I want the pressure at which the mean nearest-neighbour distance of AlGa2AsP2 (P3m1) reaches 2.3328 Å, within 0.0030 Å. I calculate it with AM05 in SIESTA. Only 0, 2, 4 and 6 GPa can be computed, so I stay with those.

I start at 0 GPa. It gives 2.3868 Å. So far the result is too high. I know that pressure usually brings the atoms closer together. That points to 4 GPa, and there I got 2.3504 Å. The last two points, joined by a straight line, put the target near 5.9 GPa. Closest available: 6 GPa. It gives 2.3349 Å. That meets the target of 2.3328 Å, and I end the search.